To find a crystal among 10 crystals of four elements with a mean nearest-neighbour distance of 2.68 Å (within 0.03 Å), I calculated candidates one at a time using CHGNet 0.3.0 in the chgnet package.

The mean atomic mass is already known for every candidate, as listed below.

```
candidate            mean atomic mass (u)
ScTaV2Re2 (Imm2)                   116.70
LiMoP2O8 (P2_1/c)                   24.40
Co2NiRu2Si10 (R3m)                  43.97
AlB4SbAs4 (Cm)                      49.17
Cs2NiAuF6 (Fm-3m)                   63.55
ScZn2Al3O8 (R-3m)                   27.48
CoCuPd2O4 (P2/m)                    49.91
Al2In3Sb3As2 (Imm2)                 91.35
Ba2TiRuO6 (P4/mmm)                  51.96
Sr3HfSnO7 (I4mm)                    56.00
```

Going by earlier results for crystals of four elements, those with a higher mean atomic mass mostly have a larger mean nearest-neighbour distance. This guides which one to try.

A first run on Cs2NiAuF6 yields 2.28 Å. With the last result too low, Al2In3Sb3As2 follows (mean atomic mass 91.35 u, which is higher), and it gives 2.67 Å. It falls within the tolerance, so the crystal has been found.